Finding a crystal with a chosen volume per atom among crystals of space group P3m1

Among 8 crystals of space group P3m1, which one reaches a volume per atom of 24.253 Å³, within 0.800 Å³? We calculate the volume per atom with r2SCAN in VASP 6.6.1, candidate by candidate.

The candidates and their known mean atomic mass:

| candidate | mean atomic mass (u) |
|---|---|
| Ga5BSb2N4 | 55 |
| InB2Sb3 | 84 |
| AlIn3N4 | 53 |
| Ag2ICl | 95 |
| Hg4Te2SeS | 146 |
| RhPbAsP | 104 |
| ZnSiN2 | 30 |
| TaNbMoC3 | 68 |

We know something from earlier results. In crystals of space group P3m1, the volume per atom is mostly larger when the mean atomic mass is higher. The search uses this. The first candidate is TaNbMoC3. Its volume per atom comes out as 10.928 Å³. We are below the target. We pick a crystal with a higher mean atomic mass. That is RhPbAsP, with 104 u, and it gives 24.262 Å³. The target was 24.253 Å³. This crystal meets it, so the search stops here.